**Controlling the elastic constant C33 of SrGaSiH (P3m1) by biaxial strain in the (0001) plane**

Calculations with PBEsol in Quantum ESPRESSO 7.5 serve to find the biaxial strain in the (0001) plane that brings the elastic constant C33 of SrGaSiH (P3m1) to 62 GPa, to within 1 GPa. Calculations are available only at 0, +1.2, +2.4 and +3.6 %, so the answer must be chosen from these settings.

A first calculation at +2.4 % yields 59 GPa.

The result lies below the target, but one run cannot tell which way the setting should move. A run at +1.2 % gives 62 GPa. This agrees with the target of 62 GPa within the tolerance, so the search ends after two runs.